**CdCu2SiTe4 (I-42m): the biaxial strain in the (100) plane needed for a target volume per atom**

This search finds the biaxial strain in the (100) plane that gives CdCu2SiTe4 (I-42m) a volume per atom of 28.59 Å³, within 0.07 Å³. Each run is a MACE-MPA-0 calculation in MACE. Calculations are available only at -4.5, -3, -1.5 and 0 %.

Starting at 0 %, the value is 29.08 Å³. The current value is too high, and stretching a crystal usually gives it more volume. This points to -1.5 % as the next setting. It gives 28.73 Å³.

The step helped but did not reach the target. A run further on, at -4.5 %, yields 27.99 Å³. The results at -4.5 % and -1.5 % bracket the target. A run at -3 % gives 28.37 Å³. The settings -3 % and -1.5 % are neighbours, and the target of 28.59 Å³ falls between their results. Neither is within tolerance. The best available is -1.5 %, with 28.73 Å³. Interpolation between the two suggests about -2.1 %.

The runs, in the order performed, are as follows.

\begin{tabular}{lr}
\hline
strain (\%) & volume per atom (Å³) \\
\hline
0 & 29.08 \\
-1.5 & 28.73 \\
-4.5 & 27.99 \\
-3 & 28.37 \\
\hline
\end{tabular}